One of 14 crystals of space group R3m that contain sulfur with a minimum optical phonon frequency of 71.8 cm⁻¹, within a tolerance of 2.0 cm⁻¹, is sought. The candidates are calculated in turn with r2SCAN, using the unnamed code. The table below lists the volume per atom of the candidates, as obtained in earlier calculations.

| candidate | volume per atom (Å³) |
|---|---|
| Hg5Te2S3 | 29.7 |
| AlCuSeS | 20.2 |
| Zn3CdSe2S2 | 22.5 |
| Mg2SeS | 24.4 |
| Be3CdSeS3 | 17.5 |
| Be4CdSe2S3 | 17.5 |
| Zn5Cd2Te6S | 29.0 |
| ZnBe3SeS3 | 16.4 |
| ZnBeS2 | 17.0 |
| Cd3Hg2Se2S3 | 27.0 |
| Cd5Se4S | 28.1 |
| Hg5Te2Se2S | 31.1 |
| Mg2Cd2TeS3 | 26.2 |
| CdS | 25.4 |

The selection makes use of the observation, from earlier results for crystals of space group R3m that contain sulfur, that a larger volume per atom is mostly accompanied by a lower minimum optical phonon frequency.

1. A value of 47.9 cm⁻¹ results for Be3CdSeS3, the first candidate.
2. To raise the result, a crystal with a smaller volume per atom is required, and ZnBe3SeS3, with 16.4 Å³, is selected. It gives 70.9 cm⁻¹.

The target of 71.8 cm⁻¹ is met within the tolerance, and the search among the crystals ends here.